## Selecting from crystals of space group P4/mmm that contain carbon by their electron–phonon coupling constant

Among 8 crystals of space group P4/mmm that contain carbon, which one reaches an electron–phonon coupling constant of 0.706 within 0.010? The electron–phonon coupling constant is calculated for a single candidate at a time, using r2SCAN in the unnamed plane-wave code. For each candidate, the Fermi velocity is available from previous calculations and is listed below.

| candidate | mean Fermi velocity (×10⁵ m/s) |
|---|---|
| ZrHfCN | 9.04 |
| ZrNbC2 | 7.08 |
| HfTiCO | 6.36 |
| HfNbC2 | 7.52 |
| ZrTaC2 | 8.00 |
| Hf2CN | 9.52 |
| Ti2CN | 6.28 |
| Zr2CN | 8.53 |

Within crystals of space group P4/mmm that contain carbon, earlier results show the Fermi velocities and electron–phonon coupling constants mostly moving in opposite directions, with a higher Fermi velocity usually meaning a smaller electron–phonon coupling constant. This is what guides our choice.

1. The first candidate is Zr2CN, and its electron–phonon coupling constant comes out as 0.496.
2. The value is too low. ZrNbC2 has a lower Fermi velocity, namely 7.08 ×10⁵ m/s, so it comes next, giving 0.805.
3. From the last two results, a straight line reaches the target at a Fermi velocity of about 7.54 ×10⁵ m/s. We take HfNbC2 (7.52 ×10⁵ m/s), the nearest remaining candidate, and get 0.751.
4. The straight line through the last two results meets the target at a Fermi velocity of about 7.89 ×10⁵ m/s, so ZrTaC2, with 8.00 ×10⁵ m/s, comes next. It gives 0.705.

At 0.705, the value for ZrTaC2 meets the target of 0.706, and we stop after four runs.